### Search over pressure for a target lattice parameter a in Al7Cu (C2/m)

The question was at which pressure the lattice parameter a of Al7Cu (C2/m) reaches 9.50 Å, within 0.01 Å. We answered it with EAM calculations in LAMMPS. Runs were only possible at 0, 1.5, 3 and 6 GPa.

Starting at 0 GPa, we obtained 9.56 Å. Because pressure usually shortens the lattice parameters and the last result was too high, the next setting followed directly: 3 GPa. Its run gave 9.50 Å. This was within the tolerance, so the search ended after two runs.